A worked search through crystals that contain arsenic for a given minimum direct gap

The task is to find which of 11 crystals that contain arsenic has a minimum direct gap of 1.411 eV, within 0.080 eV. For this, the minimum direct gap of one candidate after another is calculated with PBEsol, using VASP 6.6.1. The volume per atom of each candidate is known from earlier calculations and is listed in the following table.

| candidate | structure | volume per atom (Å³) |
|---|---|---|
| K4Ag2BiAs | Amm2 | 31.9 |
| Al6InSb5As2 | Imm2 | 28.1 |
| KLi2AsO4 | I-42m | 12.4 |
| AuAsP2O7 | C2 | 12.7 |
| BAs | wurtzite | 13.6 |
| BAs | R-3m | 13.8 |
| Al2GaAs3 | Cc | 22.9 |
| In3AsP2 | P-4m2 | 26.3 |
| Al3Ga2Sb4As | Imm2 | 27.7 |
| Rb2SnAs2 | Ibam | 35.9 |
| Al3BAs4 | R3m | 20.6 |

The choice of candidates can be guided by earlier results for crystals that contain arsenic. In those, the minimum direct gap was mostly smaller when the volume per atom was larger.

1. The calculation is first made for KLi2AsO4, giving 4.304 eV.
2. A larger volume per atom should bring the value down, so K4Ag2BiAs is chosen, with 31.9 Å³. Its result is 1.161 eV.
3. The next candidate is chosen with a straight line through the last two results, which meets the target at a volume per atom of about 30.3 Å³. This is closest to Al6InSb5As2 (28.1 Å³), which gives 0.690 eV.
4. The result for Al6InSb5As2 has moved away from the target, against the rule of thumb. So volume per atom is not all that counts, and the search is continued. A smaller volume per atom should bring the value up, so Al2GaAs3 is chosen, with 22.9 Å³. Its result is 1.393 eV.

This result lies within the tolerance, and the search among the crystals is stopped here after four runs.